To find which of 10 films that contain zinc reaches a surface energy of 1.338 J/m² within 0.040 J/m², we ran r2SCAN calculations in VASP, one candidate at a time.

Each candidate's mean nearest-neighbour distance had been calculated earlier. These values are given below.

\begin{tabular}{lrrr}
\hline
candidate & crystal structure & film & mean nearest-neighbour distance (Å) \\
\hline
ZnHgSeS(11-20) & R3m & 4.0 Å & 2.36 \\
ZnAlSbTe(11-20) & R3m & 8.7 Å & 2.62 \\
ZnTe(110) & zinc blende & 8.7 Å & 2.60 \\
MgZnO2(11-20) & R3m & 9.7 Å & 1.92 \\
Zn3TeSeS(100) & Imm2 & 6.1 Å & 2.39 \\
ZnBeCdSe3(11-20) & P3m1 & 7.9 Å & 2.34 \\
ZnNiS4(010) & P2\_1/c & 11.4 Å & 2.17 \\
Zn2CdS3(100) & Cmc2\_1 & 5.9 Å & 2.31 \\
ZnCd4Te4Se(11-20) & R3m & 4.5 Å & 2.66 \\
La2ZnNiO6(11-20) & R-3 & 11.0 Å & 1.98 \\
\hline
\end{tabular}

We used a trend from earlier results for films that contain zinc: those with a larger mean nearest-neighbour distance mostly have a lower surface energy.

A first calculation for ZnTe(110) gave 0.318 J/m². The value was below the target. We moved to a smaller mean nearest-neighbour distance and took La2ZnNiO6(11-20) (1.98 Å), which gave 1.279 J/m². A straight line through the last two results put the target at a mean nearest-neighbour distance of about 1.94 Å. The nearest remaining candidate was MgZnO2(11-20) (1.92 Å), which gave 1.348 J/m². The result was within the tolerance, and the search ended with this crystal.